Calculations in UPET 0.3.1 with PET-MAD-S 1.6 are used here. They should find the biaxial strain in the (0001) plane at which Hf3TiN4 (R-3m) reaches a volume per atom of 11.380 Å³, within 0.020 Å³. For this search, the available settings are 0, +1, +2 and +3 %. Values in between cannot be calculated.

First try: 0 %. This gives 11.129 Å³.

Our value is too low. Because stretching a crystal usually gives it more volume, the search moves toward +2 %. That run gives 11.377 Å³.

This is close enough to 11.380 Å³. The answer is +2 %, with 11.377 Å³, after two runs.